A search of crystals of four elements for a prescribed longitudinal speed of sound

Among 11 crystals of four elements, we seek a crystal whose longitudinal speed of sound equals 5.850 km/s to within 0.090 km/s. Candidates are calculated one after the other with MACE-MPA-0, using MACE 0.3.16. Values of the mean nearest-neighbour distance are available for every candidate from prior calculations. They are given in the table.

```
candidate    structure  mean nearest-neighbour distance (Å)
Ti3Ta2WSi2          Pm                               2.6139
Al3SbAsP          P3m1                               2.4566
Ba2TaGaO6       P4/mmm                               2.1665
ZrHfMo2O8         C222                               2.0617
Na2Mg2SbP           Cm                               2.7051
Pd3Pt2RuSi3       Amm2                               2.4346
NbAlCO            P3m1                               1.9699
MgZn2CdO4         P3m1                               2.0190
Zn2Cd2HgS5         R3m                               2.4557
ZrVMoN3           I4mm                               2.0732
Mn2CdFe4Pb        R-3m                               2.6530
```

The selection relies on a trend found earlier for crystals of four elements: a larger mean nearest-neighbour distance mostly accompanies a lower longitudinal speed of sound.

For Na2Mg2SbP, the first candidate, the calculation gives 4.285 km/s. Since the value is too low, the search moves to a smaller mean nearest-neighbour distance and takes Pd3Pt2RuSi3 (2.4346 Å), which yields 4.841 km/s. Too low a result calls for a smaller mean nearest-neighbour distance. The candidate Ba2TaGaO6, at 2.1665 Å, gives 5.842 km/s. Since this crystal matches the target of 5.850 km/s, the search concludes with it.